I ran r2SCAN+D3(BJ)-ATM in the unnamed plane-wave code to find the pressure at which HC2 (P2_1/c) reaches a lattice parameter b of 4.50 Å. The tolerance was 0.01 Å. The runs are limited to 0, 1, 2 and 3 GPa.

Starting at 0 GPa, I got 4.66 Å. The current value is too high. The relevant fact here is that pressure usually shortens the lattice parameters. Following it, the next setting is 2 GPa. That run gives 4.50 Å. This one is within the tolerance. The search is finished.